## Finding the biaxial strain in the (0001) plane that gives Mo2TeSeS2 (P3m1) its target density

We want the biaxial strain in the (0001) plane at which the density of Mo2TeSeS2 (P3m1) comes to 6.886 g/cm³, give or take 0.020 g/cm³, and we are finding it with PBE+D3(BJ) in GPAW 26.7.0. Runs are only possible at -2.4, -1.2, 0, +1.2 and +2.4 %.

At 0 %, the starting point, the result is 6.624 g/cm³. So far the result is too low. Since stretching a crystal usually lowers its density, we moved to −1.2 % next, and that gave 6.753 g/cm³.

Following a straight line through the last two runs, the target should be near −2.4 %. At −2.4 %, the nearest setting available, we get 6.887 g/cm³. That is within the tolerance, so the search ends here after three runs.